## Adjustment of biaxial strain in the (001) plane to reach a set volume per atom for Al2O3 (C2/m)

For Al2O3 (C2/m), the biaxial strain in the (001) plane giving a volume per atom of 9.57 Å³, to within 0.02 Å³, was sought through a series of calculations with CHGNet 0.3.0 in the chgnet package. The available settings were limited to -1.6, -0.8, 0, +0.8 and +1.6 %, and no runs were made at other values.

The run at 0 % came first and gave 9.66 Å³. It was known that stretching a crystal usually gives it more volume. As the value was too high, -0.8 % was chosen next, and it gave 9.56 Å³. The result lay within the tolerance around the target of 9.57 Å³, so no further run was made. Interpolating between the runs, exactly 9.57 Å³ would have been reached at about -0.720 %.